We look for a crystal among 14 crystals of space group P3m1 that contain sulfur with a volume per atom of 33.239 Å³. A deviation of up to 0.300 Å³ is accepted. Each candidate is calculated separately with VASP at the LAK level. Known values of mean atomic mass for the candidates:

```json
[
  {"candidate": "NaLiSO", "mean atomic mass (u)": 19.5},
  {"candidate": "Zn3CdSe2S2", "mean atomic mass (u)": 66.3},
  {"candidate": "Mg2SeS", "mean atomic mass (u)": 39.9},
  {"candidate": "ZnHg3Se2S2", "mean atomic mass (u)": 111.2},
  {"candidate": "MgCdS2", "mean atomic mass (u)": 50.2},
  {"candidate": "MgZnSeS", "mean atomic mass (u)": 50.2},
  {"candidate": "BaTiS3", "mean atomic mass (u)": 56.3},
  {"candidate": "ZnPb3Se2S2", "mean atomic mass (u)": 113.6},
  {"candidate": "MgZn2SeS2", "mean atomic mass (u)": 49.7},
  {"candidate": "CdHg2S3", "mean atomic mass (u)": 101.6},
  {"candidate": "Cd2SeS", "mean atomic mass (u)": 84.0},
  {"candidate": "CsLiSO", "mean atomic mass (u)": 47.0},
  {"candidate": "RbLiSO", "mean atomic mass (u)": 35.1},
  {"candidate": "KLiSO", "mean atomic mass (u)": 23.5}
]
```

Earlier results for crystals of space group P3m1 that contain sulfur show a trend. Those with a higher mean atomic mass mostly have a larger volume per atom. We use this to guide the choice.

We start with CsLiSO. The result is 25.964 Å³. Below target. The next choice is CdHg2S3, with a higher mean atomic mass of 101.6 u. Its result is 27.289 Å³. Since the value is too low, we look for a higher mean atomic mass. ZnPb3Se2S2 has 113.6 u. It gives 33.266 Å³. The result is close enough to the target. So this crystal is the one we wanted.